My aim was to find the pressure for which the change in volume per atom of AlH3 (R-3c) comes to −9.852 % with an accuracy of 0.700 %. I did this with PBEsol in ABINIT. The settings available to me were 5, 10, 15 and 20 GPa, and no others.

The first calculation was at 10 GPa, and the result was −16.140 %. The value was below the target, but with only one run I did not know in which direction to change the setting. I therefore tried 20 GPa next and got −24.187 %. Using the last two runs for a linear estimate, I expected the target at roughly 2.2 GPa. At 5 GPa, the closest setting I had, the result was −9.978 %. The result is within the tolerance, which ended the search after three runs.

The table below lists all of my runs in the order I made them.

| pressure (GPa) | change in volume (%) |
|---|---|
| 10 | −16.140 |
| 20 | −24.187 |
| 5 | −9.978 |